The strain along [1-100] under uniaxial stress at which the density of LaIr3Ge2 (P6/mmm) reaches 13.705 g/cm³, within 0.020 g/cm³, was sought by calculations at the AM05 level with VASP 6.6.1. Only the settings -1.5, 0, +1.5 and +3 % can be used for the runs.

At +3 %, a value of 13.471 g/cm³ was obtained in the first run.

A value that is too low has been obtained up to this point. Since stretching a crystal usually lowers its density, the setting 0 % is selected next, and the result is 13.695 g/cm³.

The target of 13.705 g/cm³ is thus met within the tolerance, and the search is ended after two runs.